The aim here is a lattice parameter a of 3.572 Å for Zr2HfNbO8 (R-3m), to within 0.002 Å, by adjusting the pressure. Each trial is a calculation with PET-OMat-S in UPET 0.3.1. The calculations can only be carried out at a fixed set of settings, namely 0, 2.5, 5 and 7.5 GPa.

We begin at 0 GPa, which gives 3.595 Å.

It is known that pressure usually shortens the lattice parameters. Because the result obtained so far is too high, the next run uses 2.5 GPa, and it yields 3.583 Å.

If the result changed in a straight line, the target would lie at about 4.8 GPa. The run at 5 GPa, the nearest available setting, gives 3.571 Å.

The target of 3.572 Å has now been reached closely enough, and the search finishes after three runs.